Search over pressure for a chosen band gap of ZrGeO4 (Cmmm)

Target: a band gap of 3.79 eV for ZrGeO4 (Cmmm), within 0.01 eV. Calculations with GLLB-SC in GPAW 26.7.0 search over pressure. Structures were relaxed beforehand with PBEsol. The search is limited to runs at 0, 1.5, 3, 4.5 and 6 GPa.

The first run, at 0 GPa, gives 3.67 eV. The first run used the extreme setting and gave a value that is too low, so only settings on one side remain. The next is 3 GPa, which gives 3.75 eV. A linear estimate from the last two runs puts the target near 4.5 GPa. The closest setting, 4.5 GPa, yields 3.79 eV. The result lies within tolerance, and the search is complete after three runs.

All runs, in the order made:

```
pressure (GPa),band gap (eV)
0,3.67
3,3.75
4.5,3.79
```